# Matching a wanted lattice parameter b in Mo2SiGe3 (Pm) by changing the pressure

I search for the pressure that gives Mo2SiGe3 (Pm) a lattice parameter b of 3.3761 Å, within 0.0060 Å. The runs use PW91 in SIESTA. The available runs cover 0, 5, 10 and 15 GPa, with nothing in between.

Starting at 0 GPa, I get a value of 3.4634 Å. The value so far is too high. Since pressure usually shortens the lattice parameters, I move to 10 GPa, which gives 3.3949 Å. A straight line through the last two results points to about 12.7 GPa. I run 15 GPa, the closest setting available, and it gives 3.3639 Å. Although 3.3761 Å falls between the results for the neighbouring settings 10 GPa and 15 GPa, neither of them comes within the tolerance, so the search ends without a match. Of the two, 15 GPa comes closest with 3.3639 Å, and interpolating linearly between them puts the target near 13.0 GPa.